Question: at which pressure does the minimum direct gap of SiGeO4 (P321) reach 4.20 eV, within 0.02 eV? Calculations with vdW-DF-cx in SIESTA are used to find out. The crystal structures were relaxed beforehand with r2SCAN. The available settings are 0, 3, 6 and 9 GPa, and no others can be run.

Beginning with 0 GPa, the value comes out at 4.02 eV. With the first run at the end of the range and the result too low, the search can only go one way. 3 GPa comes next and gives 4.21 eV.

This meets the target of 4.20 eV. Search ends. Exactly 4.20 eV lies at about 2.84 GPa by interpolation between runs.